You wanted to know which of the 11 crystals of space group P3m1 has a minimum direct gap of 2.00 eV, within 0.04 eV. Since the minimum direct gap has to be calculated for one candidate at a time, I ran them one after another with HSE06 in the unnamed plane-wave code. The crystal structures themselves had been relaxed beforehand with r2SCAN. Below is a table of the candidates with their mean atomic mass, known in advance.

```
candidate	mean atomic mass (u)
Ga5InN6	46
Zn3Cd3Se2S4	68
Cd2Hg2Te3Se	136
Cd3Te2S	104
TiCdN2	47
Al3SbAsP	51
Si7Ge5	47
AlGa2InP4	51
GaAgSe2	84
AlGaSbP	62
Zn6Te3Se2S	80
```

The choice was guided by earlier results for crystals of space group P3m1, where those with a higher mean atomic mass mostly have a smaller minimum direct gap. My first choice was Zn6Te3Se2S, and its minimum direct gap turned out to be 1.44 eV. This was too low, which called for a lower mean atomic mass. I chose Al3SbAsP at 51 u, and the result was 1.38 eV. Al3SbAsP did not behave as the rule of thumb suggested and moved the result away from the target. Evidently the mean atomic mass is not the whole story, and I kept going. Since the result was below the target, I moved to Ga5InN6, with a lower mean atomic mass of 46 u, and got 1.99 eV. That matches 2.00 eV, so this crystal is the one the search was after.